Target minimum direct gap in crystals that contain indium

Using TASK in GPAW, the minimum direct gap is calculated for candidates from 8 crystals that contain indium in turn until one lies within 0.050 eV of 1.257 eV. Before the present calculations, each structure was relaxed with PBE+D3(BJ).

The mean atomic mass is already known for every candidate and is listed below.

\begin{tabular}{lr}
\hline
candidate & mean atomic mass (u) \\
\hline
AlInS3 (Cm) & 47.60 \\
Ga3InTe4 (P3m1) & 104.30 \\
InTe (R3m) & 121.21 \\
LiInPCl (R3m) & 47.05 \\
InSe (R3m) & 96.90 \\
InS (R3m) & 73.44 \\
InSe (C2/m) & 96.90 \\
GaIn3TeSe3 (P3m1) & 97.34 \\
\hline
\end{tabular}

The candidates are crystals that contain indium. For such crystals that contain indium, earlier results link a higher mean atomic mass with a smaller minimum direct gap in most cases. The choice relies on this link.

For the first candidate, InSe (C2/m), the minimum direct gap comes out as 1.863 eV. The result is too high, so the next candidate has a higher mean atomic mass: Ga3InTe4, at 104.30 u. It gives 1.214 eV. With this result the target of 1.257 eV is met, and the search stops after two runs.